Which of 11 crystals that contain magnesium comes to a Young's modulus of 45.93 GPa, within 4.00 GPa, was determined through successive MACE-MPA-0 calculations in MACE, one candidate per run.

Earlier calculations give the mean nearest-neighbour distance for each candidate, as shown below.

```
candidate            mean nearest-neighbour distance (Å)
Mg2Fe3Co3C2 (P-4m2)                                2.055
Mg4Te3Se (P-4m2)                                   2.738
MgTiBi2O6 (R-3)                                    2.087
MgZnHgS3 (P3m1)                                    2.433
MgS (wurtzite)                                     2.466
MgNb2S4 (Pnnm)                                     2.489
MgZn4CuO6 (P3m1)                                   1.989
Mg2ZnHg3O6 (C2/m)                                  2.044
Mg3Zn3Al3GaO12 (Cm)                                1.943
Mg8TeSe3S4 (P3m1)                                  2.529
Mg5HgSe5S (Cm)                                     2.575
```

In earlier results for crystals that contain magnesium, the Young's modulus mostly falls as the mean nearest-neighbour distance rises, and this relation guided which candidate came next.

The initial candidate, Mg3Zn3Al3GaO12, has a calculated Young's modulus of 137.00 GPa. The result lies above the target, and the search moves to a larger mean nearest-neighbour distance. For MgZnHgS3 (2.433 Å) the calculation yields 54.13 GPa. Drawing a straight line through the last two points suggests a mean nearest-neighbour distance of roughly 2.481 Å, and MgNb2S4, at 2.489 Å, is the closest candidate left. Its value is 139.37 GPa. The result for MgNb2S4 moved away from the target, contrary to the rule of thumb, which shows that the mean nearest-neighbour distance is not the only factor. As the value is above the target, Mg4Te3Se is chosen next for its larger mean nearest-neighbour distance of 2.738 Å, and it gives 36.19 GPa. This is too low, so a crystal with a smaller mean nearest-neighbour distance is taken next: Mg5HgSe5S, with a mean nearest-neighbour distance of 2.575 Å. It gives 43.86 GPa. Its result meets the target of 45.93 GPa within the tolerance, which identifies it as the crystal sought.